I searched 12 films with (010) faces for an electron affinity of 5.5 eV, allowing 0.1 eV. The calculations were made with TPSS in VASP, one candidate after another. Before these calculations, the structures were relaxed with PBEsol.

The following table gives the band gap of the candidates, taken from earlier calculations.

| candidate | crystal structure | film | band gap (eV) |
|---|---|---|---|
| Ge2TeS(010) | Cm | 10.0 Å | 0.6 |
| GeSe2(010) | Fdd2 | 15.7 Å | 1.5 |
| BiSbTe2Se(010) | Cm | 8.5 Å | 0.5 |
| LaYSc2O6(010) | Cm | 5.2 Å | 2.9 |
| BaSn2PbS4(010) | – | 12 Å, Pb at the surface | 1.9 |
| MgZn3SeS3(010) | Cm | 3.9 Å | 3.4 |
| BaSnS2(010) | – | 12 Å, Ba at the surface | 1.9 |
| Al4Sb3As(010) | Cm | 10.7 Å | 0.5 |
| SnSiO4(010) | Cmmm | 16.1 Å | 1.6 |
| Ga3InSbAs3(010) | Cm | 10.4 Å | 0.7 |
| HfTiO4(010) | P2_12_12 | 7.6 Å | 2.7 |
| AlBN2(010) | Pmc2_1 | 20.1 Å | 2.1 |

For films with (010) faces, earlier results indicate that the electron affinity is mostly smaller where the band gap is larger. The choice of candidates followed this.

1. The first candidate was HfTiO4(010), for which the electron affinity came out as 3.7 eV.
2. As the value was too low, I moved to SnSiO4(010), whose band gap of 1.6 eV is smaller. It gave 5.5 eV.

The search can stop here, as this crystal matches the target value, 5.5 eV.